At which biaxial strain in the (010) plane does the in-plane stress of CuAsS (Pnma) reach 0.76 GPa, within 0.10 GPa? Calculations with r2SCAN in VASP are used to find it. The available settings are -1, -0.5, +0.5 and +1 %, and runs at any other setting are not possible.

The search begins at +1 %, which gives 1.44 GPa. More stretching needs more tensile stress. With the value too high, -0.5 % is the next setting, and it yields -0.77 GPa. A straight line through the last two runs reaches the target at about +0.54 %. The nearest available setting is +0.5 %, which gives 0.76 GPa. That meets the target of 0.76 GPa. Search complete.